Calculations with PBE in VASP 6.6.1 are used to find the strain along [1-100] under uniaxial stress at which the uniaxial stress of MnNiGe (P6_3/mmc) comes to -3.00 GPa, within 0.60 GPa. Runs are possible at -3, -1.5, +1.5 and +3 %, and not at any setting in between.

At -3 %, the first run yields -6.58 GPa. Here the value is too low, and more stretching needs more tensile stress. This points to -1.5 % as the next setting, which yields -3.13 GPa. This is close enough to the target to fall within the tolerance, and the search finishes with two runs.